Among 15 crystals that contain aluminium, a crystal with a formation energy of −2.25 eV/atom, to within 0.10 eV/atom, was sought. Candidates were calculated one after another with PBEsol, using ABINIT. The following table records the volume per atom of the candidates, taken from calculations made earlier.

| candidate | structure | volume per atom (Å³) |
|---|---|---|
| AlInO3 | R-3 | 10.5 |
| Al2BP3 | P3m1 | 17.4 |
| Al5Mo3 | P4/mmm | 15.0 |
| AlNi | Pmmn | 11.9 |
| ScAlP2 | P3m1 | 22.9 |
| Al3As2P | P3m1 | 22.0 |
| Al6As5P | P3m1 | 22.5 |
| TaNbAl6 | Cmmm | 15.6 |
| GaAlN2 | P-4m2 | 10.9 |
| YAl2GaO6 | R32 | 9.7 |
| Y6Al2O | Fm-3m | 23.5 |
| InAlSb2 | P-4m2 | 31.7 |
| YAlO3 | cubic perovskite | 9.9 |
| AlInO3 | I4/mcm | 9.9 |
| GaAlP2 | Cm | 20.3 |

Earlier results for crystals that contain aluminium showed that those with a larger volume per atom mostly had a higher formation energy, and this guided the choice of candidates.

Starting with Al6As5P, the calculation gave −0.46 eV/atom.

The value lay above the target, so the search moved to a smaller volume per atom. For GaAlN2, with 10.9 Å³, the calculation gave −1.06 eV/atom.

Being too high, the result led to the choice of YAl2GaO6, a crystal with a smaller volume per atom of 9.7 Å³, which yielded −2.85 eV/atom.

To raise the result, a candidate with a larger volume per atom was selected, namely AlInO3 (R-3) (10.5 Å³). It gave −2.32 eV/atom.

The crystal was therefore the one sought, and the search concluded.